### Band gap across crystals that contain lithium: locating a wanted value

We look for a crystal among 12 crystals that contain lithium with a band gap of 4.79 eV, to within 0.20 eV. Each candidate is calculated separately, using rSCAN in VASP. We did not relax the structures with the same method: that step was done with r2SCAN. The table below lists the mean atomic mass of each candidate, which is already known.

```
candidate    structure  mean atomic mass (u)
Li6VBr8          Fm-3m                    49
LiZn3         P6_3/mmc                    51
Li6AsPO8           P23                    17
LiScO2        P4_12_12                    21
LiAg3           I4/mmm                    83
LiAl3         P6_3/mmc                    22
Li7Mn4RhO12         C2                    23
KLiNb2O6            C2                    33
Li7NbAs4          C2/c                    37
Li7Mn4IrO12         C2                    27
LiZnSb          P4/nmm                    65
LiLa2Rh2        P4/mbm                    98
```

Among crystals that contain lithium, a higher mean atomic mass has mostly gone with a smaller band gap in earlier results, and the search uses this to choose the next candidate.

Our first calculation, for LiZnSb, gives a band gap of 0.00 eV. The result is below the target. We move to a crystal with a lower mean atomic mass, Li6AsPO8 at 17 u, and obtain 5.35 eV. From a straight line through the last two points, the target should lie near a mean atomic mass of 22 u. Among the remaining candidates, LiAl3 (22 u) is closest, and it yields 0.00 eV. Drawing a straight line through the last two results, we expect the target near a mean atomic mass of 18 u. The closest remaining candidate is LiScO2 at 21 u, which gives 4.80 eV. Its result is within the tolerance, so the search stops here with this crystal as the answer.